# Screening crystals that contain tantalum for a target density of states near the Fermi level

The target is a density of states near the Fermi level of 0.40 states/eV per atom, within 0.02 states/eV per atom. There are 9 crystals that contain tantalum to choose from. Each is calculated in turn with SCAN in VASP 6.6.1. These calculations start from structures relaxed with a different method, r2SCAN. For each candidate, the known mean atomic mass is shown in the table.

| candidate | structure | mean atomic mass (u) |
|---|---|---|
| TiTa2WSi4 | Pmm2 | 88.2 |
| TaW2C | R-3m | 140.2 |
| Ti2Ta2VC5 | R-3m | 56.9 |
| HfTaCN | R3m | 96.4 |
| Ta6CN2 | C2/m | 125.1 |
| TaVN2 | Imm2 | 65.0 |
| TiTaCo3Ru3 | P4mm | 88.6 |
| K2TaBiO6 | P4/mmm | 56.4 |
| TaAlW4Mo2 | P4/mmm | 141.9 |

We choose candidates using a trend in earlier results for crystals that contain tantalum. In these, the density of states near the Fermi level is mostly higher when the mean atomic mass is higher.

For TaW2C, the first candidate, the calculated density of states near the Fermi level is 0.57 states/eV per atom.

The result is above the target. The next choice is Ta6CN2, with a lower mean atomic mass of 125.1 u. It gives 0.40 states/eV per atom.

This crystal is the one we looked for. The search ends here.